**Tuning the volume per atom of Si2SnO6 (C222) by biaxial strain in the (001) plane**

Calculations with CHGNet 0.3.0 in the chgnet package were used to determine the biaxial strain in the (001) plane for which Si2SnO6 (C222) reaches a volume per atom of 17.066 Å³, within 0.020 Å³. Calculations are available only at -2.4, -1.2, 0, +1.2 and +2.4 %, so the answer is limited to these settings.

We started at 0 %, which gives 16.876 Å³. The value so far is too low, and since stretching a crystal usually gives it more volume, the next run moved to +1.2 %, which gave 16.984 Å³.

From a straight line through the two latest points, the target should lie at about +2.1 %. The closest setting, +2.4 %, gives 17.072 Å³. That is close enough to the target, 17.066 Å³, and the search stops here after three runs.